Calculations with PBEsol in VASP 6.6.1 were run to find the thickness of a film with (010) faces that brings the ionisation energy of AlGa3As2P2 (Cm) to 5.269 eV, within 0.005 eV. Calculations can only be run at 3.9, 5.9, 7.9 and 9.8 Å.

The first run, at 3.9 Å, gives 5.511 eV. A value that is too high, from a first run at an extreme setting, leaves settings on one side only. Next in line was 5.9 Å, which gave 5.272 eV. Since the result falls within the tolerance of the target, the search ends.